# Which biaxial strain in the (001) plane brings GaP (zinc blende) to the desired band gap

Using HSE06@PBE in GPAW, I searched for the biaxial strain in the (001) plane at which the band gap of GaP (zinc blende) equals 1.975 eV, within a tolerance of 0.020 eV. All structures had first been relaxed with PBE, and the calculations were made on those. Please keep in mind that the runs are restricted to -3, -2, -1 and 0 %.

A first run at −1 % gave a value of 2.198 eV. Since the value was too high and the direction was not yet known, I made a second run at 0 %, obtaining 2.300 eV. The last two runs, joined by a straight line, suggest about −3.2 %. At −3 %, the nearest setting available, the result was 1.975 eV. As this is within the tolerance, no further runs were needed. The search took three runs in total.

The following table summarises each run in turn, from first to last.

```
strain (%)  band gap (eV)
−1                  2.198
0                   2.300
−3                  1.975
```